Question: which biaxial strain in the (0001) plane gives ReMoTe2S2 (P3m1) a density of 8.66 g/cm³, within 0.03 g/cm³? It is answered by runs with PBE+D3(BJ) in VASP 6.6.1. Runs can be done only at -4.5, -3, -1.5 and 0 %.

Starting at 0 %, the result is 8.32 g/cm³. Here the value is too low. It is known that stretching a crystal usually lowers its density, so −3 % is chosen next. The run gives 8.65 g/cm³. Since this lies within the tolerance of the target value, no further runs are needed.